We look for the share of Sb replaced by As that brings the volume per atom of Al3GaIn2Sb6 (Cm) to 27.6 Å³, to within 0.3 Å³, calculating with PET-OMat-S in UPET. The settings available for the runs were 0, 16.7, 66.7, 83.3 and 100 %, and no others.

The search begins at 16.7 %, with a result of 31.0 Å³.
That is too high, and one run does not tell us which way to go, so a second run follows at 0 %. It gives 32.2 Å³.
Drawing a straight line through the last two results, we expect the target at about 64 %. The nearest setting we can use is 66.7 %. It gives 27.6 Å³.
With this result inside the tolerance, we can stop the search.